# Minimum optical phonon frequency of BP (wurtzite) as a function of strain along [0001] under uniaxial stress

Calculations with r2SCAN in the unnamed plane-wave code determine the strain along [0001] under uniaxial stress at which the minimum optical phonon frequency of BP (wurtzite) comes to 222.0 cm⁻¹, within 0.6 cm⁻¹. The available settings are limited to -3.6, -2.4, -1.2 and 0 %.

The first run, at 0 %, gives 223.9 cm⁻¹.

The starting setting lay at the limit of the range, and its value exceeded the target. All remaining candidates lay on one side of it. -1.2 % was tried next and gave 220.7 cm⁻¹. The search ends without a match. The target of 222.0 cm⁻¹ lies between the results for -1.2 % and 0 %, which are adjacent settings. Neither is within the tolerance. The nearer one is -1.2 %, with 220.7 cm⁻¹, and linear interpolation puts the target at about -0.7 %.